We look among 13 crystals that contain indium for one with a minimum direct gap of 0.738 eV, within 0.060 eV. Each candidate is calculated separately with LDA in GPAW 26.7.0. The crystal structures had been relaxed with PBEsol before these calculations.

The following table gives the known mean atomic mass of each candidate.

```
candidate     structure  mean atomic mass (u)
Al2GaInN4            Pm                 36.82
Al3InAs4          P-43m                 61.93
In4BrCl3         P4/mmm                 80.69
Ga3InO6              Cm                 42.00
AlGaInN3           P3m1                 42.26
GaInO3         P6_3/mmc                 46.51
AlGa4InN6            Cm                 42.06
InTl2I3            Cmmm                150.71
Al2GaInSbAs3       P2_1                 73.13
AlGaIn2N4          P3m1                 47.80
Al2GaIn2Sb5          C2                 96.21
InAlSb2           F-43m                 96.33
AlGaInN3             Cc                 42.26
```

What we know from crystals that contain indium is that a higher mean atomic mass tends to come with a smaller minimum direct gap. The choice of candidates follows from this.

The first calculation, for GaInO3, gives 1.712 eV.

The value exceeds the target. Next is InAlSb2, with a higher mean atomic mass, namely 96.33 u. The calculation gives 0.333 eV.

Drawing a straight line through the last two results, we expect the target at a mean atomic mass of roughly 81.70 u. We take In4BrCl3 (80.69 u) and obtain 0.726 eV.

So this is the crystal we were looking for.